The question to be answered is at which pressure the minimum direct gap of Al3Ga4As6P (R3m) reaches 1.25 eV, within 0.02 eV. It is answered by calculations with SCAN in VASP 6.6.1. The settings at which a calculation may be performed are restricted to 0, 1.5, 3 and 6 GPa.

First, the calculation is carried out at 3 GPa. The result is 1.28 eV. A value above the target is obtained, and a second point is needed to see the trend. At 1.5 GPa, the result is 1.20 eV. Between 1.5 GPa and 3 GPa, which are neighbours among the available settings, the result passes through 1.25 eV. Neither value is within the tolerance, however. The setting 3 GPa comes closest, giving 1.28 eV. If a straight line is drawn between the two results, the target is met at about 2.4 GPa.